The aim here is to find the pressure that gives CoNiRuSi6 (P3m1) a lattice parameter c of 9.5423 Å, within 0.0030 Å. All runs use r2SCAN, in the unnamed code. The available runs are limited to 0, 1.5, 3 and 4.5 GPa.

Starting at 1.5 GPa, the value is 9.5203 Å.

So far the value is too low. It is known that pressure usually shortens the lattice parameters. The search therefore moves to 0 GPa, which gives 9.5413 Å. The target is met at 0 GPa, with 9.5413 Å. In total, two runs were made.